This entry documents a search for the pressure at which BaZrAl2O6 (P4/mmm) attains a lattice parameter a of 3.728 Å (tolerance 0.005 Å), using r2SCAN in GPAW. The search is restricted to the computed settings, namely 0, 5, 10 and 20 GPa.

The search begins at 0 GPa, where the result is 3.756 Å. As pressure usually shortens the lattice parameters, and the value obtained so far was too high, the search continued with 10 GPa. The result was 3.703 Å. A straight line through the last two runs reaches the target at about 5.3 GPa. The nearest available setting is 5 GPa, which gives 3.729 Å. The search therefore ends, having required three runs in total.

The table below summarises the runs described above, listed in the sequence in which they were made.

| pressure (GPa) | a (Å) |
|---|---|
| 0 | 3.756 |
| 10 | 3.703 |
| 5 | 3.729 |